# Selection of a crystal with a given mean nearest-neighbour distance from crystals that contain palladium

Among 14 crystals that contain palladium, one with a mean nearest-neighbour distance of 2.5692 Å ± 0.0200 Å is to be found. MACE-MPA-0 calculations in MACE are made for one candidate at a time. For each candidate, the mean atomic mass is known beforehand. These values are listed here.

```
candidate,mean atomic mass (u)
AlIn5Pd3 (P3m1),102.26
InAuPdSn (P3m1),134.23
Cs2Pd2PtS4 (Fmmm),89.11
Ni2PdPtRu2Si3 (Amm2),78.36
YZnAlPd (F-43m),71.92
CoPd (P4/mmm),82.68
SmGa3Pd (I-4m2),93.19
PdIr3Si8 (Cmmm),75.65
NiPdSn (I4/mmm),94.61
AgHgPd2 (C2/m),130.32
Pd2PtRuGe4 (Pm),99.94
Nb3Pd4WSi4 (Pm),83.38
Ni3PdSiGe (Pmma),63.87
MnPd3 (Cu3Au type),93.55
```

For crystals that contain palladium, earlier results indicate that the mean nearest-neighbour distance is mostly larger when the mean atomic mass is higher. This trend was applied when selecting candidates.

The first candidate is Nb3Pd4WSi4, for which 2.4779 Å is obtained.

Too low a value is found, so the search moves to a higher mean atomic mass. For NiPdSn, with 94.61 u, 2.6757 Å is obtained.

Following a straight line through the last two results, a mean atomic mass of about 88.56 u should fit. Cs2Pd2PtS4, with 89.11 u, is the nearest remaining and gives 2.6453 Å.

Search outcome: no match. According to the guiding rule and the values computed so far, the wanted crystal should have a mean atomic mass in the range 83.38 u to 89.11 u. No candidate left untested falls within this range. The closest value, 2.6453 Å, was given by Cs2Pd2PtS4.